### Finding a crystal with a target band gap among crystals that contain aluminium

This search goes through 11 crystals that contain aluminium to find one whose band gap is 1.419 eV, within 0.200 eV. Candidates are run one at a time with PBE0 in the unnamed plane-wave code. All structures were first relaxed with PBE and then used as they were.

We already have the mean atomic mass for all candidates, as listed here.

```
candidate           mean atomic mass (u)
ScAlO3 (R32)                        24.0
Lu2AlGaO6 (R3)                      54.3
YAlInN3 (P3m1)                      45.5
Al2Ga3Sb5 (R3m)                     87.2
Sc3AlN4 (R-3m)                      27.2
InAlSb2 (R3m)                       96.3
Al3BN4 (P-43m)                      18.5
Ba2TaAlO6 (P4/mmm)                  57.9
YScAlN3 (P3m1)                      33.8
ScAl2InO6 (P2_1/c)                  31.0
AlGaIn2N4 (Cm)                      47.8
```

The search is guided by a trend seen in earlier results for crystals that contain aluminium. Those with a higher mean atomic mass mostly have a smaller band gap.

We start with AlGaIn2N4, which gives 2.324 eV. That is too high, so the next candidate has a higher mean atomic mass: Lu2AlGaO6, with 54.3 u. It gives 6.580 eV. The result for Lu2AlGaO6 moved away from the target, against the rule of thumb, so the mean atomic mass is not all that counts. The search goes on. Since the value is too high, we pick InAlSb2, whose mean atomic mass is higher at 96.3 u. The calculation gives 1.435 eV. Since this matches 1.419 eV within the tolerance, the search ends with this crystal.